The aim was to find the biaxial strain in the (001) plane at which the density of CdSi2SnO6 (C2/c) reached 5.109 g/cm³, within 0.020 g/cm³. Calculations with r2SCAN in VASP 6.6.1 were used. Runs were possible only at -2.4, -1.2, 0, +1.2 and +2.4 %.

Run 1 was made at 0 % and gave 4.950 g/cm³.

The value so far was too low. Since stretching a crystal usually lowers its density, the next run used -2.4 %, which gave 5.121 g/cm³.

This was close enough to 5.109 g/cm³ to end the search. In total it took two runs.

Interpolating between runs, exactly 5.109 g/cm³ would have been reached at about -2.23 %.